We calculate the volume per atom of 12 crystals that contain tantalum one after the other with PET-OMAD-S in UPET, until a value lies within 0.30 Å³ of 12.01 Å³. The mean atomic mass of each candidate is known in advance:

```
candidate	mean atomic mass (u)
TaWCO (P3m1)	98.2
Ta2NbMoP4 (P3m1)	84.3
TaW3C4 (Pm-3m)	97.6
TiTaCN (R3m)	63.7
TaNb5N6 (P-6m2)	60.8
TaNbIn2O8 (P2)	52.6
Ta6SnPb (Pm-3)	176.5
Ta2CN (C2/m)	97.0
TaMoSi (P-62m)	101.7
TaAlO4 (I4_1/amd)	45.3
TaNbN2 (P4/mmm)	75.5
TaAl (P3m1)	104.0
```

Among crystals that contain tantalum, a higher mean atomic mass has mostly gone with a larger volume per atom in earlier results, and the search uses this as a guide. Candidate 1, TaAl, yields 16.95 Å³. To bring the value down, TaNbIn2O8 is chosen for its lower mean atomic mass of 52.6 u. It yields 12.08 Å³. This is the crystal the search was looking for.